Among 8 crystals that contain indium, we seek one whose maximum zone-centre phonon frequency without LO shift equals 305.68 cm⁻¹ within 10.00 cm⁻¹. The maximum zone-centre phonon frequency without LO shift is computed with PBE in VASP, for a single candidate per run.

We begin from values obtained in earlier calculations. The bulk modulus of each candidate is shown below.

```
candidate    structure  bulk modulus (GPa)
GaIn2Sb2As        Imm2                42.0
LiInO2           P-6m2               114.4
AlIn3SbP3         Amm2                55.9
GaInBi2O6        P-6m2               134.1
Al2Ga2InSb5       Imm2                46.1
GaInAsN           Pmm2                81.2
Al2InN3         Cmc2_1               168.7
In3SbP2           Imm2                50.0
```

The choice is guided by earlier results for crystals that contain indium. In those, crystals with a higher bulk modulus mostly show a higher maximum zone-centre phonon frequency without LO shift. The first candidate is Al2InN3. Its maximum zone-centre phonon frequency without LO shift comes out as 696.84 cm⁻¹. Too high. The next candidate should have a lower bulk modulus, so we take AlIn3SbP3, whose bulk modulus is 55.9 GPa. Result: 391.53 cm⁻¹. That is too high, so a crystal with a lower bulk modulus is next: GaIn2Sb2As, with a bulk modulus of 42.0 GPa. It gives 210.35 cm⁻¹. Linear estimate from the last two points: a bulk modulus of about 49.3 GPa. The closest remaining candidate is In3SbP2, at 50.0 GPa, and it yields 301.37 cm⁻¹. This value matches the target of 305.68 cm⁻¹, so the crystal is the one sought, and we stop here.